### Finding a target density among crystals that contain iridium

The task is to find, among 12 crystals that contain iridium, one whose density is 9.2 g/cm³ within 0.2 g/cm³. The density comes from r2SCAN-L calculations in VASP 6.6.1, run for one candidate at a time.

The mean atomic mass is already known for every candidate and is listed below.

| candidate | structure | mean atomic mass (u) |
|---|---|---|
| Ta3Ir | Pm-3n | 183.8 |
| TiCu4Ir | F-43m | 82.4 |
| Al3RhIr2 | P4/mmm | 94.7 |
| Al3NiIrRu | P4mm | 72.2 |
| NiIrSi2 | Pmc2_1 | 76.8 |
| Co2IrSn3 | Cmmm | 111.0 |
| MnCoIrGe | F-43m | 94.7 |
| IrSn | P6/mmm | 155.5 |
| In2Ir | P4/mmm | 140.6 |
| Al3NiCuIr | P4mm | 65.9 |
| Ti3Ir | Pm-3n | 84.0 |
| Al2Ir | antifluorite | 82.1 |

Among crystals that contain iridium, a higher mean atomic mass has mostly gone with a higher density in earlier results, so the next candidate is chosen accordingly.

1. The search begins with Al3NiCuIr, which gives 8.6 g/cm³.
2. The last result lies below the target. Going to a higher mean atomic mass, the choice is NiIrSi2 with 76.8 u, giving 9.6 g/cm³.
3. Linearly, the last two results point to a mean atomic mass near 72.4 u. The next candidate is Al3NiIrRu, whose mean atomic mass of 72.2 u is nearest, and it gives 9.3 g/cm³.

That is within the tolerance, so this crystal is the one being looked for.